## W2MoSi6 (C222): biaxial strain in the (001) plane needed for a given band gap

For W2MoSi6 (C222), the question is which biaxial strain in the (001) plane gives a band gap of 0.998 eV within 0.005 eV. Each run is a PBE0 calculation in VASP 6.6.1. Structures used here come from an earlier relaxation with PBEsol. The entries for this crystal cover -1, -0.5, 0, +0.5 and +1 % and no other settings.

At 0 %, the starting point, the result is 1.018 eV. Above target, direction unknown: a run at −0.5 % gives 1.044 eV. By linear estimate from the last two runs, the target lies near +0.38 %. The run at +0.5 %, the closest setting available, gives 0.996 eV. This value is close enough to 0.998 eV, so no further runs are needed. Total: three runs.